My aim was to find a crystal among 13 crystals of space group R-3c with a maximum zone-centre phonon frequency without LO shift of 585 cm⁻¹, allowing a deviation of 30 cm⁻¹. Each candidate was calculated separately with PBEsol in the unnamed code. From earlier calculations, I already knew the bulk modulus of each candidate. These values are listed here:

```
candidate  bulk modulus (GPa)
Zr3N                   141.93
ScInO3                 155.53
Au2PdSn3               100.09
LiTaO3                 157.65
NbAl5                  111.78
Al2O3                  242.05
Sc2O3                  186.52
CuAu2Sn3                91.43
Ni2CuSn3               117.88
Ga2O3                  219.81
Lu2O3                  161.74
LiBiO3                 116.00
LiNbO3                 152.35
```

I chose the next candidate based on earlier results for crystals of space group R-3c, where a higher bulk modulus usually comes with a higher maximum zone-centre phonon frequency without LO shift.

My first calculation was for Sc2O3, with a result of 638 cm⁻¹.

This was too high, so I chose a crystal with a lower bulk modulus next: Lu2O3, whose bulk modulus is 161.74 GPa. It gave 603 cm⁻¹.

I took this crystal as the answer, having made two runs.